Biaxial strain in its plane and the electron affinity of GeSe (single layer)

This section determines the biaxial strain in its plane at which the electron affinity of GeSe (single layer) reaches 3.65 eV, within 0.02 eV, using LDA calculations in VASP 6.6.1. Calculations are available only at the settings -3, -1.5, 0, +1.5 and +3 %.

At -3 %, the initial run gives 3.54 eV. The value from the first run, made at the end of the available range, is too low. The search accordingly moves to the settings that remain on one side, beginning with 0 %, which gives 3.61 eV. By a linear estimate through the last two points, the target lies at about +1.7 %. The next run therefore uses +1.5 % and gives 3.71 eV. The search ends without a setting that satisfies the tolerance. The results for 0 % and +1.5 %, adjacent among the available settings, bracket the target of 3.65 eV without falling within the tolerance of it. The closest result is 3.61 eV, obtained with 0 %. A straight line between the two results meets the target near +0.6 %.